# The strain along [100] under uniaxial stress at which Ta3CN2 (Amm2) attains a prescribed density

For Ta3CN2 (Amm2), the strain along [100] under uniaxial stress is to be found at which the density equals 13.982 g/cm³ within 0.010 g/cm³. To this end, a series of calculations is performed in VASP with PBEsol. Runs were possible at 0, +0.8, +1.6 and +2.4 % only, and the discussion below is confined to these settings.

The search begins at +1.6 %, where the result is 13.913 g/cm³. At 0 %, the calculation gives 14.046 g/cm³. This setting was selected because the preceding value was too low and because stretching a crystal usually lowers its density. A linear estimate based on the last two runs places the target near +0.77 %. The closest setting that can be used is +0.8 %, and there the result is 13.979 g/cm³. This lies within the tolerance, and the search therefore ends after three runs.